Problem: find one of 9 crystals of space group Cmmm that contain iridium with a density of states near the Fermi level of 1.079 states/eV per atom, allowing 0.040 states/eV per atom. Calculations use r2SCAN+rVV10 in VASP, one candidate at a time. All structures had been relaxed with r2SCAN before these calculations were made.

Known values of the mean atomic mass for the candidates are as follows.

| candidate | mean atomic mass (u) |
|---|---|
| Al4CoPtIr2 | 93.3 |
| MnIr | 123.6 |
| AgIr | 150.0 |
| Al3Cu2Ir | 66.7 |
| IrW | 188.0 |
| NiIr | 125.5 |
| CuIr | 127.9 |
| PtIr | 193.7 |
| YCoIr4 | 152.8 |

The choice is guided by a trend seen in earlier results for crystals of space group Cmmm that contain iridium: a higher mean atomic mass mostly comes with a higher density of states near the Fermi level.

The first run concerns MnIr and gives 0.917 states/eV per atom.

This is too low, so a crystal with a higher mean atomic mass is tried next: CuIr, whose mean atomic mass is 127.9 u. It gives 1.030 states/eV per atom.

The result is below target, so a higher mean atomic mass is called for. AgIr has 150.0 u and comes out at 1.053 states/eV per atom.

This is the required crystal. The search took three runs.